This search concerns MgZnO2 (R3m) and its volume per atom. The target is 11.524 Å³, with a tolerance of 0.030 Å³. The setting to vary is the biaxial strain in the (0001) plane, and the runs use PET-MAD-S 1.6 in UPET 0.3.1. The only settings that can be computed are -2, -1, 0, +1 and +2 %.

The first setting tried is +2 %. The calculation gives 12.120 Å³.

At this point the value is too high. The relevant fact is that stretching a crystal usually gives it more volume. This points to +1 % as the next setting. The run gives 11.966 Å³.

The last two runs define a straight line. That line meets the target at about -1.9 %. The next run is at the nearest available setting, -2 %, and gives 11.508 Å³.

This value is close enough to 11.524 Å³. The search ends after three runs.